# Looking among crystals of three elements for one with a given effective electron mass

The question is which of 12 crystals of three elements has an effective electron mass of 0.626 mₑ, within 0.020 mₑ. The effective electron mass is calculated with PBE in SIESTA 5.4.2, one candidate at a time. The crystal structures had been relaxed with PBEsol before these calculations.

Earlier calculations give the band gap of every candidate, listed below.

| candidate | band gap (eV) |
|---|---|
| Zr3PbO8 (Cmmm) | 1.4 |
| HfWO5 (I4mm) | 1.4 |
| InAlSb2 (F-43m) | 0.7 |
| SiGeO4 (C222_1) | 4.1 |
| ScInN2 (Pmm2) | 1.4 |
| AlInAs2 (F-43m) | 0.8 |
| KLuS2 (R-3m) | 2.2 |
| SrIn2P2 (P6_3/mmc) | 0.4 |
| InAlN2 (P-6m2) | 0.9 |
| ZrHfO4 (Pmmn) | 4.2 |
| Cs4PdPt (R-3m) | 0.9 |
| LuYO3 (R3c) | 4.4 |

Among crystals of three elements, a larger band gap mostly goes with a larger effective electron mass, at least in earlier results. That is a useful guide here.

1. Starting with ZrHfO4, the result is 0.922 mₑ.
2. With the last result too high, KLuS2 follows (band gap 2.2 eV, which is smaller), and it gives 0.491 mₑ.
3. Since the result is below the target, I picked SiGeO4, with a larger band gap of 4.1 eV, and got 0.612 mₑ.

This one is within tolerance: SiGeO4 at 0.612 mₑ. That makes three runs in all.